Our task is to find the biaxial strain in the (001) plane for which the density of Ni3Sn2Sb2 (Cm) comes to 9.10 g/cm³, allowing a deviation of 0.02 g/cm³. The calculations are done with LDA in VASP 6.6.1. The available settings are -2, -1, 0, +1 and +2 %. Any answer therefore has to be one of these values.

Our first calculation is at 0 %. The result is 8.98 g/cm³. The result so far is too low. Since stretching a crystal usually lowers its density, the next setting should lie on the side that corrects this, so we ran −1 %, which gave 9.07 g/cm³. We are closer but not there yet. Continuing in the same direction to −2 %, we find 9.15 g/cm³. No available setting gives a result within the tolerance. The neighbouring settings −2 % and −1 % bracket the target of 9.10 g/cm³, yet both miss it. Of the two, −1 % comes closest, at 9.07 g/cm³. Interpolating linearly between them, we would expect the target near −1.4 %.